The question was what pressure brings the lattice parameter a of PtS (P4_2/mmc) to 3.44 Å, give or take 0.01 Å. I searched for the answer with PBEsol in Quantum ESPRESSO 7.5. Runs are possible only at 0, 3, 6 and 12 GPa.

The first calculation was at 0 GPa. It came out at 3.47 Å. The value so far was too high. Since pressure usually shortens the lattice parameters, I knew which side to go to, and the next run at 6 GPa gave 3.40 Å. From a linear estimate based on the last two results, the target should lie near 2.6 GPa. I ran the closest available setting, 3 GPa, and got 3.44 Å. This is close enough to 3.44 Å, and the search ended with that run.